At which pressure does the minimum direct gap of CO2 (Pa-3) come to 6.82 eV, within 0.03 eV? Calculations with LDA in ABINIT give the answer. Before these calculations, all structures had been relaxed with HSE06+D3. Results can be looked up for the settings 0, 1.5, 3 and 6 GPa, but not for any intermediate setting.

At 0 GPa, the first run gives 6.56 eV.

With the first run at the edge of the range and its value too low, there is just one direction left. We continue with 1.5 GPa and obtain 6.71 eV.

A linear estimate from the last two runs puts the target near 2.6 GPa. We use the closest available setting, 3 GPa, and get 6.83 eV.

The run at 3 GPa gives 6.83 eV and meets the target of 6.82 eV. In total we needed three runs.